Choice of strain along [100] under uniaxial stress for a target volume per atom of Mo4Te5S3 (Cm)

The aim is to find the strain along [100] under uniaxial stress at which the volume per atom of Mo4Te5S3 (Cm) reaches 22.59 Å³, within 0.02 Å³. Calculations with r2SCAN+rVV10 in VASP are used. Runs can be made at -2.25, -1.5, -0.75 and 0 % and at no other settings.

At -2.25 %, the first run yields 22.30 Å³.

The current value is too low, and stretching a crystal usually gives it more volume. The search therefore moves to -0.75 %, which yields 22.58 Å³. This is within tolerance of the target, 22.59 Å³, and the search ends after two runs.